Calculations with PBEsol in VASP 6.6.1 are used to determine the pressure at which HfTiO4 (Pmmn) reaches a density of 8.012 g/cm³, allowing a deviation of 0.020 g/cm³. Calculations are available only at 0, 2, 4 and 8 GPa, so the answer can be given only in terms of these settings.

A first calculation at 0 GPa gives a value of 7.846 g/cm³.

The value obtained so far is too low, and since pressure raises the density, the next run was placed at 4 GPa, which gave 8.008 g/cm³. With this value inside the tolerance, the search is complete, having taken two runs in total.